The mean nearest-neighbour distance of MgZnO2 (R-3m) as a function of strain along [0001] under uniaxial stress

For MgZnO2 (R-3m), the task is to locate the strain along [0001] under uniaxial stress that gives a mean nearest-neighbour distance of 2.103 Å, with a tolerance of 0.001 Å. The runs are done with PET-OMAD-S in UPET. Runs exist for -3, -2, -1 and 0 % and for no other settings, so the question has to be answered on this grid.

We start at 0 % and obtain 2.112 Å.

Our current result is too high. We know from physics that stretching a crystal usually moves its atoms apart. This points to -1 % as the next setting, and the calculation gives 2.109 Å.

Drawing a straight line through the last two results, we expect the target near -3.0 %. We run the closest available setting, -3 %, and obtain 2.103 Å.

This agrees with the target within the tolerance, which concludes the search.

For reference, the runs described in this section are gathered below, listed in the order in which they were performed.

| strain (%) | mean nearest-neighbour distance (Å) |
|---|---|
| 0 | 2.112 |
| -1 | 2.109 |
| -3 | 2.103 |